Looking through crystals of space group I-4 for a suitable effective hole mass

The question here is which of 11 crystals of space group I-4 has an effective hole mass of 2.126 mₑ, within 0.070 mₑ. The effective hole mass is calculated one candidate at a time with r2SCAN+D3(BJ)-ATM in the unnamed plane-wave code. For each candidate, the band gap has been calculated before, and the values are given in the table below.

```
candidate   band gap (eV)
LuYV2O8               3.1
YV2AlO8               2.4
MgAg2GeSe4            1.0
MgZnSiGeP4            1.6
YV2GaO8               2.3
CaCdSn2P4             1.2
YV2InO8               2.5
AlGaAg2S4             2.1
ZrHfTiGeO8            2.6
MgCdSn2P4             1.4
Zn2SiGeP4             1.4
```

Earlier results for crystals of space group I-4 show that those with a larger band gap mostly also have a larger effective hole mass. This was used to guide the choice of candidates. The first calculation is for YV2AlO8 and gives 1.719 mₑ. Since the result is below the target, a crystal with a larger band gap is chosen next. This is ZrHfTiGeO8, whose band gap is 2.6 eV, and it gives 1.820 mₑ. This is too low, so the next candidate has a larger band gap: LuYV2O8, with 3.1 eV. It gives 2.149 mₑ. This is within the tolerance of the target, so this crystal is the one that was looked for.